The biaxial strain in the (0001) plane is sought at which WMoN2 (P6_3/mmc) has a volume per atom of 9.877 Å³ within 0.020 Å³. Each run is a PBEsol calculation in VASP. The accessible settings are limited to -1.6, -0.8, 0, +0.8 and +1.6 %.

At -0.8 %, the first result is 9.806 Å³. The value so far is too low. Since stretching a crystal usually gives it more volume, the next setting is 0 %, which gives 9.917 Å³. Between the neighbouring settings -0.8 % and 0 %, the results pass the target 9.877 Å³ without either coming within the tolerance. Setting 0 % comes closest, with 9.917 Å³. By linear interpolation the target would be reached at about -0.29 %.